The question is which strain along [0001] under uniaxial stress gives Zr2Hf3C5 (R-3m) a volume per atom of 12.615 Å³, with a tolerance of 0.010 Å³. PBE calculations in CP2K 2026.2 settle it. The choice is limited to -1, 0, +1 and +2 %, since calculations are possible at these settings and at no others.

The search begins at 0 %, with a result of 12.588 Å³.

It is known that stretching a crystal usually gives it more volume. Because the current value is too low, the next run used +1 % and obtained 12.662 Å³.

No setting reaches the target. The neighbouring settings 0 % and +1 % bracket 12.615 Å³, but neither result is within the tolerance. The closer one is 0 %, at 12.588 Å³, and a straight line between the two results would reach the target at about +0.4 %.